## Gallium vacancies: selection by defect formation energy

Question: which of 11 gallium vacancies has a defect formation energy of 3.89 eV, within 0.20 eV? The defect formation energy is calculated with SevenNet-l3i5 in SevenNet, one candidate at a time. From earlier calculations, the candidates have the following outward shifts of the neighbours:

| candidate | crystal structure | defect | mean outward shift of neighbours (Å) |
|---|---|---|---|
| AlGa4InN6 | P3m1 | Ga vacancy (site 1 of 4), cell of 35 atoms | 0.259 |
| AlGaInN3 | P3m1 | Ga vacancy (site 2 of 2), cell of 35 atoms | 0.245 |
| AlGa4InSb6 | P3m1 | Ga vacancy (site 1 of 4), cell of 35 atoms | −0.245 |
| AlGa6SbAs6 | Cm | Ga vacancy (site 2 of 6), cell of 27 atoms | −0.230 |
| AlGa3AsP3 | R3m | Ga vacancy (site 2 of 3), cell of 31 atoms | −0.283 |
| Al2Ga3As5 | R3m | Ga vacancy (site 2 of 3), cell of 39 atoms | −0.263 |
| Ga3InSb2As2 | Amm2 | Ga vacancy (site 1 of 2), cell of 31 atoms | −0.197 |
| Al3Ga2InN6 | P3m1 | Ga vacancy (site 1 of 2), cell of 35 atoms | 0.310 |
| GaP | I-4m2 | Ga vacancy, +1.2% biaxial strain in the (001) plane, cell of 31 atoms | −0.127 |
| Ga3B4As7 | R3m | Ga vacancy (site 1 of 3), cell of 41 atoms | −0.235 |
| ScGaN2 | Imma | Ga vacancy (site 1 of 2), cell of 31 atoms | 0.103 |

In earlier results for gallium vacancies, outward shifts of the neighbours and defect formation energies mostly rise together. A larger outward shift of the neighbours thus suggests a higher defect formation energy. The first candidate is the Ga vacancy in AlGa3AsP3. Its defect formation energy comes out as 2.34 eV. Since the value is too low, the next candidate has a larger outward shift of the neighbours: the Ga vacancy in GaP, with −0.127 Å. Result: 2.27 eV. The Ga vacancy in GaP moved the result away from the target, against the rule of thumb. So outward shift of the neighbours is not all that counts. The search continues. Since the value is too low, the next candidate has a larger outward shift of the neighbours: the Ga vacancy in AlGaInN3, with 0.245 Å. Result: 7.20 eV. Too high, so next a crystal with a smaller outward shift of the neighbours: the Ga vacancy in ScGaN2, at 0.103 Å. It gives 3.92 eV. With this result the target 3.89 eV is met, and this crystal is the answer.